# The band gap of ZnF2 (rutile) as a function of strain along [001] under uniaxial stress

Problem: determine the strain along [001] under uniaxial stress that gives ZnF2 (rutile) a band gap of 3.394 eV ± 0.007 eV. Method: PBE, as run in VASP. For this question, the available settings are -3, -1.5, 0, +1.5 and +3 % only.

Starting at 0 %, the calculation gives 3.440 eV. With the value above the target and no trend yet known, the next run is at -1.5 %. It yields 3.475 eV. A straight line through the last two points puts the target near +2.0 %. We run at +1.5 %, the nearest available setting, and obtain 3.395 eV. This agrees with the target of 3.394 eV to within the tolerance, which ends the search after three runs.